To find the share of O replaced by S at which Sr2CuO3 (Immm) had a mean nearest-neighbour distance of 2.376 Å, within 0.020 Å, a series of r2SCAN calculations was run in VASP. Runs could be performed only at 0, 33.3, 66.7 and 100 %.

The search began at 0 %, which gave 2.138 Å.

Since the first run was at the limit of the range and gave too low a value, every remaining candidate lay on one side of it. The following run used 66.7 % and returned 2.368 Å.

The result lay within the tolerance of the target, so the search for 2.376 Å was complete after two runs.